Which of the 12 crystals that contain sulfur has a refractive index of 2.38, give or take 0.03? I checked one candidate at a time with PBE calculations in VASP. Earlier calculations already give the minimum direct gap of every candidate, listed below.

| candidate | structure | minimum direct gap (eV) |
|---|---|---|
| Mg4Te3S | P-4m2 | 2.076 |
| RbLiSO4 | P6_3 | 5.388 |
| LiLaSO | P4/nmm | 3.174 |
| ScCuS2 | P3m1 | 1.511 |
| ZnS | zinc blende | 2.015 |
| Mg3Se2S | I-4m2 | 2.689 |
| BaCaSO | R3m | 2.632 |
| Tl3SbS3 | R3m | 1.612 |
| ZnS | wurtzite | 2.077 |
| BaS | rock salt | 2.311 |
| NbCu3Se2S2 | Cmm2 | 1.905 |
| SrS | rock salt | 2.968 |

Earlier results for crystals that contain sulfur show that those with a larger minimum direct gap mostly have a lower refractive index, so I used that to guide the choice. I started with BaS, which gave 2.19. Since the result was too low, I moved to a crystal with a smaller minimum direct gap, NbCu3Se2S2 (1.905 eV), and got 2.60. The last two results, joined by a straight line, point to a minimum direct gap of about 2.123 eV. Among those left, ZnS (wurtzite) is closest with 2.077 eV. Its result was 2.42. Unfortunately, the search ended without finding it. What the results and the search rule point to is a minimum direct gap between 2.077 eV and 2.311 eV, and there is no untested candidate left in that range. The closest value was that of ZnS (wurtzite), at 2.42.